We want to find, among 11 crystals of space group P-43m, one with a shear modulus of 29 GPa, give or take 2 GPa. I calculate the shear modulus with PBEsol in VASP for one candidate after the other. Earlier calculations give the volume per atom for every candidate, as follows:

```json
[
  {"candidate": "ZnBe3Te4", "volume per atom (Å³)": 23.520},
  {"candidate": "Zn4S3O", "volume per atom (Å³)": 17.160},
  {"candidate": "Hg4Te3S", "volume per atom (Å³)": 32.199},
  {"candidate": "Cs4SeS4", "volume per atom (Å³)": 36.759},
  {"candidate": "Si7C", "volume per atom (Å³)": 17.193},
  {"candidate": "K5Na3S4", "volume per atom (Å³)": 29.464},
  {"candidate": "Ga4AsP3", "volume per atom (Å³)": 20.712},
  {"candidate": "K7NaS4", "volume per atom (Å³)": 31.789},
  {"candidate": "Na7LiSe4", "volume per atom (Å³)": 24.969},
  {"candidate": "Mg3ZnS4", "volume per atom (Å³)": 21.678},
  {"candidate": "In3BN4", "volume per atom (Å³)": 12.407}
]
```

The choice was guided by earlier results for crystals of space group P-43m, where those with a larger volume per atom mostly had a lower shear modulus.

The first candidate was Hg4Te3S, with a shear modulus of 11 GPa.

Since the result is below the target, I moved to a smaller volume per atom and took Na7LiSe4 (24.969 Å³), which gave 15 GPa.

The result lies below the target. The next candidate was Ga4AsP3, with a smaller volume per atom of 20.712 Å³, and it gave 51 GPa.

Drawing a straight line through the last two results, the target should lie near a volume per atom of 23.314 Å³. The closest remaining candidate is ZnBe3Te4 (23.520 Å³), which gave 35 GPa.

To answer your question: we did not find a match. The rule guiding the search, together with what we have computed, puts the volume per atom of the wanted crystal somewhere from 23.520 Å³ to 24.969 Å³. None of the candidates we have not yet tried lies in that window. The nearest result was that of ZnBe3Te4, with 35 GPa.